Using PBE in CP2K 2026.2, I searched for the biaxial strain in the (001) plane that brings the mean nearest-neighbour distance of Sc3InN (Pm-3m) to 2.393 Å, within 0.004 Å. Runs can be done at -4.5, -3, -1.5 and 0 % and at no other setting.

I began with a run at 0 % and got 2.419 Å. At this point the result was too high. It is known that stretching a crystal usually moves its atoms apart, and that told me which side to search on. The next setting was -3 %, with a result of 2.367 Å. Drawing a straight line through the last two results, I expected the target near -1.5 %. The closest setting I could use was -1.5 %, which gave 2.393 Å. Since this lies within the tolerance, no further runs were needed. The search took three runs in total.

For reference, here are all of these runs in the order they were carried out.

| strain (%) | mean nearest-neighbour distance (Å) |
|---|---|
| 0 | 2.419 |
| -3 | 2.367 |
| -1.5 | 2.393 |